Task: find which of 13 films with (11-20) faces that contain sulfur has a minimum direct gap of 2.616 eV, within 0.060 eV. The minimum direct gap is calculated for one candidate at a time with PBE in VASP. The mean nearest-neighbour distance of each candidate is known from earlier calculations and is listed below.

```json
[
  {"candidate": "Be2Cd2TeS3(11-20)", "crystal structure": "P3m1", "film": "3.9 Å", "mean nearest-neighbour distance (Å)": 2.2309},
  {"candidate": "ZnS(11-20)", "crystal structure": "P6_3mc", "film": "5.8 Å", "mean nearest-neighbour distance (Å)": 2.2944},
  {"candidate": "Hg3TeSeS(11-20)", "crystal structure": "P3m1", "film": "6.7 Å", "mean nearest-neighbour distance (Å)": 2.6319},
  {"candidate": "NaYbS2(11-20)", "crystal structure": "R-3m", "film": "5.9 Å", "mean nearest-neighbour distance (Å)": 2.6572},
  {"candidate": "CdHgSeS(11-20)", "crystal structure": "P3m1", "film": "6.5 Å", "mean nearest-neighbour distance (Å)": 2.5389},
  {"candidate": "Zn4CdTe2S3(11-20)", "crystal structure": "R3m", "film": "4.1 Å", "mean nearest-neighbour distance (Å)": 2.3590},
  {"candidate": "MgZn3Te2S2(11-20)", "crystal structure": "P3m1", "film": "4.2 Å", "mean nearest-neighbour distance (Å)": 2.4072},
  {"candidate": "Cd2HgSeS2(11-20)", "crystal structure": "P3m1", "film": "8.5 Å", "mean nearest-neighbour distance (Å)": 2.5346},
  {"candidate": "Mg2SeS(11-20)", "crystal structure": "R3m", "film": "10.3 Å", "mean nearest-neighbour distance (Å)": 2.4643},
  {"candidate": "KBiS2(11-20)", "crystal structure": "R-3m", "film": "8.3 Å", "mean nearest-neighbour distance (Å)": 2.7356},
  {"candidate": "CdPb3S4(11-20)", "crystal structure": "R-3m", "film": "4.2 Å", "mean nearest-neighbour distance (Å)": 2.6608},
  {"candidate": "ScAgS2(11-20)", "crystal structure": "R3m", "film": "7.5 Å", "mean nearest-neighbour distance (Å)": 2.4356},
  {"candidate": "SnPb4S5(11-20)", "crystal structure": "R-3m", "film": "8.4 Å", "mean nearest-neighbour distance (Å)": 2.7244}
]
```

Among films with (11-20) faces that contain sulfur, a larger mean nearest-neighbour distance has mostly gone with a smaller minimum direct gap in earlier results, and the search uses this to choose the next candidate.

Starting with Zn4CdTe2S3(11-20), the calculated minimum direct gap is 2.505 eV. Too low. Moving to a smaller mean nearest-neighbour distance, ZnS(11-20) (2.2944 Å) is calculated and yields 2.637 eV. The value agrees with 2.616 eV within tolerance, which identifies this crystal as the one being searched for.